# Selecting a crystal from crystals that contain aluminium by its effective hole mass

The task is to find, among 13 crystals that contain aluminium, a crystal with an effective hole mass of 0.8 mₑ to within 0.1 mₑ. Each candidate is calculated in turn with PBE in VASP 6.6.1. Earlier calculations provide the band gap for every candidate, as summarised below.

\begin{tabular}{lrr}
\hline
candidate & structure & band gap (eV) \\
\hline
ZnAlInS4 & R3m & 1.30 \\
MgAl4CdS8 & F-43m & 2.55 \\
AlGa2In3N6 & P3m1 & 0.30 \\
Zn2Al2O5 & P6\_3/mmc & 1.99 \\
YAlO3 & P6\_3/mmc & 3.56 \\
Lu2AlGa2N5 & I4mm & 0.64 \\
YAl3P3N & Cm & 1.23 \\
CsHf2AlS5O & Amm2 & 1.07 \\
NaAlAsI & Fmmm & 1.12 \\
Al3In3As5P & P3m1 & 0.49 \\
AlAuAsBr & R3m & 0.87 \\
Al3InSb4 & Pmm2 & 0.72 \\
ScAl2GaSiO8 & Cm & 3.50 \\
\hline
\end{tabular}

Since earlier results for crystals that contain aluminium show a larger band gap mostly accompanying a larger effective hole mass, the search among them relied on this tendency.

We begin with Lu2AlGa2N5, which gives 0.4 mₑ. To raise the result, we choose a crystal with a larger band gap, NaAlAsI at 1.12 eV, which gives 1.1 mₑ. Following a linear estimate of about 0.91 eV for the band gap, we choose AlAuAsBr, the closest remaining candidate at 0.87 eV, and obtain 0.3 mₑ. From the last two results, a linear estimate suggests a band gap of about 1.03 eV. Among the remaining crystals, CsHf2AlS5O (1.07 eV) lies nearest and gives 0.9 mₑ. This is the crystal that was sought, and the search ends here.